The basal-plane lattice thermal conductivity at 300 K of ZnSiN2 (R-3m) is to be brought to 21.62 W/(m K), within 0.30 W/(m K). The required pressure is found by runs with PBEsol, done in VASP. Only the settings 0, 2, 4, 6 and 8 GPa are available for runs.

The first run is made at 6 GPa. It gives 20.19 W/(m K).
This result is too low. To find the direction, a second run is needed. At 8 GPa, it gives 21.57 W/(m K).
The result is close enough to 21.62 W/(m K), and the search is complete.